Which crystal should we pick? The candidates are 11 crystals of space group P6_3/mmc. The goal is a formation energy of −0.94 eV/atom, within 0.10 eV/atom. We compute the formation energy of each candidate separately, with RPA@r2SCAN in VASP 6.6.1. The crystal structures were relaxed beforehand, with r2SCAN.

Below is the known mean atomic mass of each candidate.

| candidate | mean atomic mass (u) |
|---|---|
| CaF2 | 26 |
| RuB2 | 41 |
| NaTaO2 | 59 |
| Cr3Sn | 69 |
| KTaO2 | 63 |
| MgCrN2 | 26 |
| AlAuS2 | 72 |
| LiTaO2 | 55 |
| HgSe | 140 |
| HfCuSn | 120 |
| BiTe | 168 |

For crystals of space group P6_3/mmc, past results show a trend. When the mean atomic mass is higher, the formation energy is mostly higher as well. We let this guide the search. Our first calculation is for LiTaO2. It gives −2.57 eV/atom. With the result below the target, the search moved to HfCuSn, whose mean atomic mass is higher at 120 u, and obtained −0.31 eV/atom. Too high, so the next pick has a lower mean atomic mass. That is AlAuS2, at 72 u, and it comes out at −0.96 eV/atom. The search ends here. AlAuS2 comes out at −0.96 eV/atom, which meets the target of −0.94 eV/atom.